Among 9 films with (001) faces, one with an ionisation energy of 5.551 eV is wanted, to within 0.070 eV. The ionisation energy is obtained for each candidate in turn with PBE, using Quantum ESPRESSO.

Values of the mean nearest-neighbour distance for all candidates, obtained in earlier calculations, are collected in the table below.

```
candidate,crystal structure,film,mean nearest-neighbour distance (Å)
CaSe(001),rock salt,14.9 Å,2.946
OsS2(001),Pa-3,5.7 Å,2.284
LuTaO4(001),P2/c,10.5 Å,1.941
CaSnO3(001),Pnma,11.2 Å,2.123
TlBr(001),rock salt,13.5 Å,3.204
ScN(001),rock salt,6.8 Å,2.199
ZrSO(001),P2_13,11.5 Å,2.192
CaWO4(001),I4_1/a,5.8 Å,1.890
TiO2(001),I4_1/amd,4.9 Å,1.933
```

The choice is guided by earlier results for films with (001) faces: within that group, those with a larger mean nearest-neighbour distance mostly show a lower ionisation energy.

The first candidate is ScN(001), with an ionisation energy of 3.506 eV.

The result is below the target, which points to a crystal with a smaller mean nearest-neighbour distance. CaWO4(001), whose mean nearest-neighbour distance is 1.890 Å, gives 7.548 eV.

A straight line through the last two results puts the target at a mean nearest-neighbour distance of about 2.043 Å. Of the candidates left, CaSnO3(001) comes closest (2.123 Å), and it gives 6.069 eV.

A linear estimate from the last two results places the target at a mean nearest-neighbour distance of about 2.205 Å. The nearest remaining candidate is ZrSO(001), at 2.192 Å, which yields 4.873 eV.

The search was closed after four runs without a match. On the results so far and the rule guiding the search, the crystal sought should have a mean nearest-neighbour distance between 2.123 Å and 2.192 Å, yet none of the untried candidates falls within that interval. The closest value found was that of CaSnO3(001), at 6.069 eV.